### Target density of states near the Fermi level for WMoSi4 (C2/m): search over thickness of a film with (100) faces

This search targets a density of states near the Fermi level of 0.29 states/eV per atom, within 0.04 states/eV per atom, for WMoSi4 (C2/m), varying the thickness of a film with (100) faces. All runs use revPBE in SIESTA. Structural relaxation preceded these calculations and was carried out with PBEsol. Calculations are available only at the following settings: 3.9, 7.8, 11.7 and 15.6 Å.

The first run, at 7.8 Å, gives 0.49 states/eV per atom. The result exceeds the target. To establish the direction, a second run is made at 3.9 Å. It gives 1.10 states/eV per atom.

The last change moved away from the target. The next run is therefore made at 11.7 Å, in the opposite direction, and gives 0.38 states/eV per atom. Not far enough yet, though in the right direction. At 15.6 Å, further along, the result is 0.28 states/eV per atom. This is within the tolerance, and the search was stopped after four runs.